### Setting the electron affinity of GaAlN2 (P3m1) by thickness of a film with (11-20) faces

The aim is the thickness of a film with (11-20) faces at which the electron affinity of GaAlN2 (P3m1) comes to 3.781 eV, within 0.020 eV. The runs use LDA in CP2K 2026.2. Structures come from a prior relaxation with PBEsol. Only the settings 4.7, 6.3, 7.9 and 9.4 Å can be computed.

The first run, at 6.3 Å, gives 3.875 eV. Above the target, and with one run the way to go is unclear. The run at 9.4 Å gives 3.769 eV. This is within the tolerance, so the search ends.